The pressure that gives Ga4Sb3As (Cm) a chosen lattice parameter b

At which pressure does the lattice parameter b of Ga4Sb3As (Cm) reach 4.1986 Å? A deviation of 0.0020 Å is allowed. The runs use LDA in SIESTA 5.4.2. The settings at which a calculation may be performed are restricted to 0, 0.5, 1, 1.5 and 2 GPa.

The first run is at 2 GPa. It gives 4.1887 Å. So far the result was too low. It is known that pressure usually shortens the lattice parameters. That pointed to 1 GPa as the next setting. The run gave 4.2104 Å. A linear estimate puts the target near 1.54 GPa. The nearest setting available is 1.5 GPa. There the result is 4.1993 Å. The target is 4.1986 Å, and this is within the tolerance. We stop here.